## Solving for the biaxial strain in the plane normal to [001] at which HfO2 (fluorite) reaches a target volume per atom

Task: find the biaxial strain in the plane normal to [001] that brings the volume per atom of HfO2 (fluorite) to 11.15 Å³. The result may deviate by 0.04 Å³. We compute with PBEsol in the unnamed plane-wave code. Only the following settings can be computed: -2, -0.5, 0, +0.5, +1.5, +2 and +2.5 %.

At 0 %, the first run yields 10.69 Å³. The value so far is too low. We know that stretching a crystal usually gives it more volume. The next setting is therefore +0.5 %. It gives 10.78 Å³. Draw a straight line through the last two points. It meets the target near +2.56 %. At +2.5 %, the closest setting, we get 11.14 Å³. This matches the target of 11.15 Å³ within the tolerance. The search ends after three runs.